At which share of Bi replaced by Sb does the formation energy of CuBiS2 (Pnma) come to -0.308 eV/atom, to within 0.001 eV/atom? Calculations with PBEsol in VASP 6.6.1 are used to find out. Calculations are available only at the following settings: 0, 25, 50, 75 and 100 %.

A first calculation at 50 % yields -0.306 eV/atom.

The value is too high, and the direction of change is not yet known, so a second run is made at 75 %, giving -0.300 eV/atom.

Direction incorrect. The next run at 25 %, on the other side, gives -0.312 eV/atom.

Settings 25 % and 50 % are adjacent among those available, and the target of -0.308 eV/atom lies between their results. Neither result is within the tolerance. The closest is that of 50 %, at -0.306 eV/atom. Linear interpolation between the two results reaches -0.308 eV/atom at about 42 %.